### Locating a target minimum direct gap among sheets that contain selenium

Using PBEsol+D3(BJ) in GPAW 26.7.0, candidates from 12 sheets that contain selenium are calculated one after another to find a minimum direct gap of 0.591 eV, within 0.050 eV.

Earlier calculations give the mean nearest-neighbour distance of each candidate, as listed below.

| candidate | form | mean nearest-neighbour distance (Å) |
|---|---|---|
| GaSe | turned 180°, Se over a hollow | 2.44 |
| BiSbTeSe2 | parallel, Se over Bi | 2.86 |
| BiSbTe2Se | single layer | 2.94 |
| In2TeSe | single layer | 2.71 |
| SnPbSe2 | single layer | 2.74 |
| Al2SeS | 2 layers | 2.37 |
| SbAsTe2Se | single layer | 2.81 |
| Ga2TeSe | 2 layers | 2.49 |
| Ga2SeS | 4 layers | 2.39 |
| Al2TeSe | single layer | 2.54 |
| HgSnSe2 | single layer | 2.66 |
| In2SeS | turned 180°, S over In | 2.56 |

The choice draws on earlier results for sheets that contain selenium: those with a larger mean nearest-neighbour distance mostly show a smaller minimum direct gap.

The first candidate is SbAsTe2Se, with a minimum direct gap of 0.668 eV.

This is too high, so a crystal with a larger mean nearest-neighbour distance is next: BiSbTeSe2, with 2.86 Å. It gives 0.613 eV.

Here the search stops, since this crystal meets the target within the tolerance.